The electron affinity of 9 films that contain iodine is not yet known. One with 5.2 eV, within 0.1 eV, is wanted. They are calculated one at a time with LDA in GPAW. Before these calculations, all crystal structures had been relaxed with PBEsol. For each candidate, the band gap is already known from earlier calculations. The values follow.

| candidate | crystal structure | film | band gap (eV) |
|---|---|---|---|
| LiI(110) | – | 10 Å, Li at the surface | 3.4 |
| Li3Ag2I5(110) | – | 10 Å, Ag at the surface | 1.6 |
| TlI(110) | – | 15 Å, Tl at the surface | 1.5 |
| PtI2(001) | P2_1/c | 6.7 Å | 0.3 |
| InI(010) | Cmcm | 6.2 Å | 2.0 |
| BiSI(010) | Pnma | 8.3 Å | 1.8 |
| CsTlICl(110) | P4mm | 13.7 Å | 2.8 |
| Na4H2ICl(11-20) | – | 7 Å, I at the surface | 3.1 |
| Rb2Tl3I5(110) | – | 15 Å, Rb at the surface | 1.8 |

Earlier results on films that contain iodine give a trend. Where the band gap is larger, the electron affinity is mostly smaller. The choice of candidate follows it.

Na4H2ICl(11-20) goes first and gives 2.3 eV. The result lies below the target. Next is PtI2(001), with a smaller band gap of 0.3 eV. It gives 5.2 eV. This is the crystal sought. The search took two runs.